A crystal with a target Debye temperature among crystals of two elements

The target is a Debye temperature of 417.3 K, within 10.0 K, among 11 crystals of two elements. Each candidate's Debye temperature is calculated in turn with MEAM in LAMMPS.

For each candidate, the mean nearest-neighbour distance is known from previous calculations:

| candidate | structure | mean nearest-neighbour distance (Å) |
|---|---|---|
| AlN | wurtzite | 1.893 |
| Cr5Ni | Cmmm | 2.461 |
| Ni4Pd | R-3m | 2.509 |
| CoCu | WC type | 2.515 |
| CuPd3 | Cu3Au type | 2.692 |
| Co2Ni | CdI2 type | 2.494 |
| Co2Ni3 | Immm | 2.486 |
| MnFe6 | C2/m | 2.483 |
| Cu4Pt | R-3m | 2.562 |
| NiPt7 | P2/m | 2.703 |
| CoCu2 | I4/mmm | 2.545 |

Earlier results for crystals of two elements point to a rule that holds for most of them: a larger mean nearest-neighbour distance goes with a lower Debye temperature. The candidates were picked on that basis.

1. The first candidate is Co2Ni, with a Debye temperature of 472.8 K.
2. Above the target. Cu4Pt has a larger mean nearest-neighbour distance, 2.562 Å, and gives 301.7 K.
3. The linear estimate from the last two results is a mean nearest-neighbour distance of about 2.516 Å. The closest remaining candidate is CoCu, at 2.515 Å, giving 398.6 K.
4. Since the value is too low, the next choice is Ni4Pd, whose mean nearest-neighbour distance is smaller at 2.509 Å. The result is 419.2 K.

This is the crystal I was looking for, so the search ends here.